At what biaxial strain in the (001) plane does the birefringence of HfSiO4 (F-43m) reach 0.0204, within 0.0010? We answer this with PBE calculations in VASP. Runs are limited to -2.4, -1.6, -0.8 and 0 %, and no intermediate settings are available.

We begin at 0 %, which gives 0.0000.

At the extreme setting used first, the value was too low. Settings on one side are therefore the only ones left, and −0.8 % was tried next. It gave 0.0100.

Drawing a straight line through the two most recent points gives about −1.63 % for the target. The closest setting we can use is −1.6 %, and it yields 0.0197.

The deviation from the target is now within the tolerance. In all, three runs were made.